Calculations with PBE in VASP are used to find the biaxial strain in the (001) plane at which Pt4PbBi2Sb (Pmm2) has a mean nearest-neighbour distance of 2.790 Å, to within 0.002 Å. No settings other than -1.5, 0, +1.5 and +3 % were considered in the runs.

Starting at 0 %, a value of 2.812 Å is obtained. The result is too high, and stretching a crystal usually moves its atoms apart. The next setting is therefore -1.5 %, for which 2.790 Å is obtained. This is within the tolerance, and the search is ended.